### Finding the strain along [1-100] under uniaxial stress that gives WSe2 (P6_3/mmc) a chosen minimum direct gap

My aim was to find the strain along [1-100] under uniaxial stress for which the minimum direct gap of WSe2 (P6_3/mmc) comes to 1.48 eV with an accuracy of 0.01 eV. I did this with PBE+D3(BJ) in VASP. The settings available to me were -1.6, -0.8, 0, +0.8 and +1.6 %, and no others.

The first calculation was at 0 %, and the result was 1.57 eV.

With the value too high and only one point so far, I needed a second run to see the trend. At +1.6 % I got 1.48 eV.

Because this result is within the tolerance of the target, I did not need any further runs.